Search for a target band gap among crystals of space group C2/m that contain oxygen

The search looks among 10 crystals of space group C2/m that contain oxygen for one with a band gap of 1.5 eV, within 0.1 eV. Candidates are calculated one by one with r2SCAN in VASP 6.6.1. Earlier calculations provide the formation energy of all candidates. They are listed here.

```
candidate   formation energy (eV/atom)
HfSiSn2O8                        -2.56
CdCu2SnO4                        -1.20
ScInCu2O4                        -1.97
LuScTi2O7                        -3.61
Ca6Si2SO                         -1.36
Ti2SiGeO8                        -2.84
Zr2SiGeO8                        -2.91
TaFeO4                           -2.50
ZnPb2O3                          -1.27
Al3GaCu4O8                       -2.13
```

Among crystals of space group C2/m that contain oxygen, a higher formation energy has mostly gone with a smaller band gap in earlier results. The search uses this to pick the next candidate.

First, CdCu2SnO4 is calculated: 0.4 eV.

Too low, so the search moves to a lower formation energy. ScInCu2O4, with -1.97 eV/atom, gives 1.5 eV.

This is the crystal that was looked for, and the search ends.